The task is to find the biaxial strain in the (0001) plane at which AlInSbN (R3m) has a density of 5.40 g/cm³, within 0.01 g/cm³. The runs use LDA in SIESTA 5.4.2. The set of possible settings is fixed. It consists of -2, -1, 0, +1 and +2 %.

The first run is at -1 %. It gives 5.54 g/cm³.

Because stretching a crystal usually lowers its density and the current value is too high, the next setting to try is +1 %. This yields 5.39 g/cm³.

That meets the tolerance, and the search stops after two runs.

The runs, interpolated, place exactly 5.40 g/cm³ near +0.87 %.